At which biaxial strain in its plane does the film height of TaTeS (single layer) reach 3.31 Å, within 0.01 Å? Calculations with PBE in GPAW 26.7.0 answer this. The available runs use 0, +1, +2 and +4 %, and nothing lies in between.

We start at +2 % and obtain 3.27 Å. We need a second point, because the value is too low and one run does not show the way. At +1 % we get 3.31 Å. With this value inside the tolerance, no further run is needed.